Here 8 antimony-doped crystals that contain arsenic are screened for a maximum gap near the Fermi level of 0.38 eV, within 0.04 eV. The maximum gap near the Fermi level of each candidate is computed separately with r2SCAN in the unnamed plane-wave code. The candidates are listed below together with their change in volume per atom. Each value is taken from earlier calculations.

```
candidate,crystal structure,defect,change in volume (%)
Ga2In2AsP3,Cmm2,"Sb-doped, cell of 32 atoms",1.488
OsAs2,Pnnm,"Sb-doped, cell of 24 atoms",1.660
Al5In2As4P3,R3m,"Sb-doped, cell of 42 atoms",1.235
Al2CuAsSe2,I-4m2,"Sb-doped, cell of 30 atoms",1.814
Mg2Si2AsP3,C2,"Sb-doped, cell of 64 atoms",0.793
GaAs,zinc blende,"Sb-doped, cell of 32 atoms",3.125
Ga2AsP,P-4m2,"Sb-doped, cell of 32 atoms",1.581
In2AsP,Pmn2_1,"Sb-doped, cell of 32 atoms",1.346
```

The choice of candidates rests on earlier results for antimony-doped crystals that contain arsenic. In these, the maximum gap near the Fermi level is mostly smaller where the change in volume per atom is larger.

The first candidate is Sb-doped Mg2Si2AsP3. Its maximum gap near the Fermi level comes out as 1.51 eV.

Since the result is too high, Sb-doped Al2CuAsSe2 is chosen next for its larger change in volume per atom of 1.814 %. It yields 0.79 eV.

Since the result lies above the target, a crystal with a larger change in volume per atom is taken next: Sb-doped GaAs, at 3.125 %, which gives 0.39 eV.

With this result, the target of 0.38 eV is met within the tolerance. The crystal sought has thus been found.